Step by step: choosing the strain along [11-20] under uniaxial stress for a wanted uniaxial stress in YHSe (P-6m2)

The task: find the strain along [11-20] under uniaxial stress at which YHSe (P-6m2) has a uniaxial stress of -1.9 GPa, give or take 0.4 GPa. Calculations with PBEsol, run in VASP, will answer it. In this tutorial, the only settings we can run are -2.4, -1.2, +1.2 and +2.4 %.

Our first try is at +1.2 %, and it gives 1.9 GPa. So far the value is too high. Since more stretching needs more tensile stress, the next setting should lie on the side this points to, so we try -2.4 %. It gives -4.2 GPa. From the last two runs, a linear estimate puts the target at roughly -1.0 %. We take -1.2 %, the nearest available setting, and obtain -2.0 GPa. Here the result matches the target of -1.9 GPa within the tolerance, and the search ends.